The search covers 11 point defects in crystals that contain bismuth. The goal is a substitution energy of 1.49 eV within 0.10 eV, calculated for each candidate in turn with SevenNet-l3i5 in SevenNet.

The table below lists the distance to the site's neighbours of each candidate, taken from earlier calculations.

```
candidate    crystal structure                             defect  mean distance to neighbours (Å)
Bi3SbTe3Se3                  –  Sn-doped, sheet, cell of 20 atoms                           3.0581
Y3BiO3                    C2/m         Se-doped, cell of 28 atoms                           2.7921
Bi                        R-3m         Ge-doped, cell of 32 atoms                           3.1883
SrBi2O6                  P-31m          P-doped, cell of 27 atoms                           2.1993
K2TaBiO6                 Fm-3m          H-doped, cell of 30 atoms                           2.1198
B3BiSbAs                  P3m1         Si-doped, cell of 24 atoms                           2.1553
Li6LaYBi4                 P2/m         Ge-doped, cell of 24 atoms                           2.9923
TlBi2                   P6/mmm         Cd-doped, cell of 36 atoms                           3.6770
Cs2AgBiCl6               Fm-3m         Si-doped, cell of 40 atoms                           2.2678
GeBiSbTe4                    –  Hf-doped, sheet, cell of 28 atoms                           2.9320
YBiO4                 I4_1/amd         Ba-doped, cell of 24 atoms                           2.6539
```

Past results for point defects in crystals that contain bismuth guide the search. In these crystals a larger distance to the site's neighbours mostly means a lower substitution energy.

The search begins with Ge-doped Bi. The calculation yields a substitution energy of 0.47 eV. The result lies below the target. You move to a smaller distance to the site's neighbours and pick Hf-doped GeBiSbTe4 (2.9320 Å), which yields -1.42 eV. Hf-doped GeBiSbTe4 goes against the rule of thumb and takes the value further from the target. Clearly the distance to the site's neighbours alone does not decide, and you carry on. Since the value falls short of the target, H-doped K2TaBiO6 comes next, with a smaller distance to the site's neighbours of 2.1198 Å. It gives 1.96 eV. Joining the last two results by a straight line, you expect the target at a distance to the site's neighbours of about 2.2327 Å. You pick P-doped SrBi2O6, at 2.1993 Å, and get 1.51 eV. That matches the target of 1.49 eV, and the search ends after four runs.